For W3Si4Ge2 (Fmm2), the biaxial strain in the (010) plane is sought at which its volume per atom comes to 13.54 Å³, within 0.04 Å³, by means of PBEsol calculations performed with VASP 6.6.1. Calculations are available only at -1.6, -0.8, 0, +0.8 and +1.6 %, so the answer can be given only in terms of these settings.

The first setting tried is 0 %, which gives 13.89 Å³.
The present value is too high. Given that stretching a crystal usually gives it more volume, the appropriate step is towards −0.8 %, and the run at that setting returned 13.70 Å³.
The last two runs, joined by a straight line, suggest that the target lies at about −1.47 %. The next run therefore uses −1.6 %, the nearest setting available, and gives 13.52 Å³.
This lies within the tolerance of the target, and the search therefore ends here.